At which strain along [110] under uniaxial stress does the density of PbTiO3 (P4mm) come to 8.020 g/cm³, within 0.004 g/cm³? We answer this with PBEsol calculations in VASP. Calculations are available only at -0.75, 0, +0.75 and +1.5 %.

The first run, at +1.5 %, gives 8.030 g/cm³. At the extreme setting the first result was too high, which leaves settings on one side only. The next run, at +0.75 %, gave 8.020 g/cm³. With this, the search for 8.020 g/cm³ is complete after two runs.